### A target density among crystals of space group Cm that contain sulfur

Which of the 8 crystals of space group Cm that contain sulfur has a density of 5.20 g/cm³, within 0.08 g/cm³, is found by calculating candidates in turn with HSE06 in VASP 6.6.1.

For each candidate, the mean atomic mass is already available:

```
candidate    mean atomic mass (u)
ZnIn2Se3S                      81
Ga4Te2SeS3                     71
Au2HgSiTe3S                   130
Al3GaTe2S4                     53
Cu2HgSiTe3S                    96
Ge2Bi2S5                       80
Ag2HgSiTe3S                   107
GaAgHg2SeS3                    94
```

Earlier results for crystals of space group Cm that contain sulfur show that those with a higher mean atomic mass mostly have a higher density. This guides the choice of the next candidate.

1. The first candidate is Cu2HgSiTe3S. Its density comes out at 6.18 g/cm³.
2. The last result is too high, so the next candidate has a lower mean atomic mass: Ge2Bi2S5, with 80 u. It gives 5.24 g/cm³.

This crystal meets the target 5.20 g/cm³ within the tolerance, so it is the one sought. The search ends after two runs.